The electron affinity of films that contain oxygen: a targeted search

Among 14 films that contain oxygen, we seek one whose electron affinity equals 4.840 eV within 0.100 eV. The electron affinity is computed with PBE+rVV10L in VASP, for a single candidate per run. The crystal structures had been relaxed with PBEsol before these calculations. We begin from values obtained in earlier calculations. The band gap of each candidate is shown below.

| candidate | crystal structure | film | band gap (eV) |
|---|---|---|---|
| ZrGeO4(001) | I4_1/a | 10.5 Å | 3.853 |
| CoSbO4(110) | Imma | 8.4 Å | 0.693 |
| MgZr2O5(001) | Cmcm | 15.6 Å | 3.716 |
| Li2O(111) | – | 13 Å, Li at the surface | 2.866 |
| ZnO(10-10) | wurtzite | 8.4 Å | 0.990 |
| MgGeO3(0001) | R-3 | 18.3 Å | 3.774 |
| Ca2SnO4(010) | Pbam | 9.7 Å | 2.685 |
| LiInO2(100) | I4_1/amd | 6.5 Å | 1.850 |
| SrMg4PbC2O2(11-20) | – | 8 Å, Pb at the surface | 0.528 |
| ZrHfO4(010) | Pc | 15.1 Å | 3.485 |
| SiO2(001) | P4_32_12 | 7.0 Å | 3.464 |
| GeO2(001) | rutile | 7.2 Å | 0.581 |
| ScGa2InO6(10-10) | P-3m1 | 5.7 Å | 2.119 |
| MgTiBi2O6(11-20) | R-3 | 11.3 Å | 1.970 |

Earlier results for films that contain oxygen show that those with a larger band gap mostly have a smaller electron affinity. This guides the choice of the next candidate.

Run 1: ZrHfO4(010), which gives 3.595 eV.

We are below the target and go to a smaller band gap: the calculation for Ca2SnO4(010), with a band gap of 2.685 eV, yields 2.508 eV.

Ca2SnO4(010) does not follow the rule of thumb: its result lies further from the target. This shows that the band gap is not all that matters. The search continues. We are below the target and go to a smaller band gap: the calculation for CoSbO4(110), with a band gap of 0.693 eV, yields 5.069 eV.

The last two results, on a straight line, point to a band gap of roughly 0.871 eV. Among those left, ZnO(10-10) is closest (0.990 eV). Result: 4.810 eV.

The search ends with ZnO(10-10), whose value of 4.810 eV meets the target of 4.840 eV, after four runs.